**Tuning the density of In7As6P (R3) through the biaxial strain in the (11-20) plane**

The aim of this part of the work was to locate the biaxial strain in the (11-20) plane for which the density of In7As6P (R3) equals 5.46 g/cm³ within a tolerance of 0.01 g/cm³. The calculations were carried out with GFN1-xTB in tblite. Since runs are possible only at -1.5, 0, +1.5 and +3 %, the answer is restricted to these values.

We began at +3 %, where the calculation yields 5.32 g/cm³. It is known that stretching a crystal usually lowers its density. As the current result was too low, this pointed to 0 % as the next setting, and the run there gave 5.47 g/cm³. This is close enough to the target of 5.46 g/cm³ to fall within the tolerance, which ended the search. An interpolation between the calculated points places the exact value of 5.46 g/cm³ at approximately +0.20 %.